**Setting the thickness of a hydrogen-capped film with (110) faces to get the target electron affinity for SiGe (zinc blende)**

I wanted to find the thickness of a hydrogen-capped film with (110) faces at which SiGe (zinc blende) has an electron affinity of 3.243 eV (tolerance 0.040 eV), so I ran GPAW 26.7.0 with r2SCAN at several settings. Of all the settings, only 3.9, 7.8, 11.7 and 15.7 Å are open to me for runs.

I started at 11.7 Å and got 3.384 eV. Since the value was too high and one run says nothing about the direction, I checked 15.7 Å too and found 3.457 eV. This made things worse, so I went the other way, to 7.8 Å, and found 3.231 eV. That falls within the tolerance, so I did not need further runs. It took three runs in all.